### Target mean nearest-neighbour distance of FeWN2 (P6_3/mmc) and the corresponding shear strain between [11-20] and [0001]

The question is at which shear strain between [11-20] and [0001] the mean nearest-neighbour distance of FeWN2 (P6_3/mmc) comes to 2.105 Å, within 0.001 Å. It was answered by calculations with PBEsol using VASP. The settings available for the runs are limited to 0, +0.75, +1.5 and +2.25 %.

The search was begun at +1.5 %, where 2.096 Å was obtained. As the value was too low and the direction of change was not yet known, a second run was made at +0.75 %. It gave 2.105 Å. The target of 2.105 Å was thus met within the tolerance, and no further runs were made.